The task is to find the strain along [11-20] under uniaxial stress at which Sc2AlN3 (P-3m1) has a minimum direct gap of 1.254 eV. A result within 0.002 eV counts. We use PBEsol in the unnamed code. Our choice is limited to -1, 0, +1 and +2 %. Any other setting is outside what we can compute.

Our starting point is 0 %. There the value is 1.248 eV.

Too low. We need a second point to see which way the value moves. At −1 % it is 1.163 eV.

Wrong direction. The next run is on the other side, at +2 %. There the value is 1.260 eV.

The runs at 0 % and +2 % sit on either side of the target. A setting between them is next: +1 %. It gives 1.254 eV.

This is close enough to the target of 1.254 eV. We stop here.